I searched for the share of Al replaced by Ga at which the density of AlN (zinc blende) comes to 3.13 g/cm³, with a tolerance of 0.10 g/cm³, running PBE in VASP. For this I'm restricted to runs at 0, 25, 50, 87.5 and 100 %.

I started at 87.5 % and got 5.60 g/cm³.

That is too high, and one run doesn't tell me which way to go, so I made a second run at 100 %. It gives 5.91 g/cm³.

Wrong direction. Going to 50 %, on the other side, gives 4.62 g/cm³.

The last step helped but wasn't enough, so I went further to 0 %, which comes out at 3.19 g/cm³.

That is within the tolerance, so I stopped there.